**Screening crystals of space group P3m1 for a target volume per atom**

Among 9 crystals of space group P3m1, we look for one whose volume per atom lies within 0.20 Å³ of 23.68 Å³. The calculations use UPET 0.3.1 at the PET-MAD-S 1.6+D3(BJ) level, one candidate at a time.

The table below gives the known mean atomic mass of every candidate.

| candidate | mean atomic mass (u) |
|---|---|
| Ga3InS4 | 56.5 |
| WTeSe | 130.1 |
| AlGaInP3 | 50.7 |
| MgCdHgS3 | 72.2 |
| Ga7InAs8 | 75.1 |
| Ga4Se3S | 68.5 |
| ZrTiS4 | 44.6 |
| ScInSe3 | 79.3 |
| In4TeSeS2 | 91.2 |

In earlier results for crystals of space group P3m1, crystals whose mean atomic mass is higher mostly have a volume per atom that is larger as well. This trend steers the search. The first candidate is AlGaInP3, with a calculated volume per atom of 21.79 Å³. As the value falls short of the target, a crystal with a higher mean atomic mass is chosen next. This is Ga4Se3S, at 68.5 u, and the result is 23.57 Å³. That matches the target within the tolerance, and the search stops.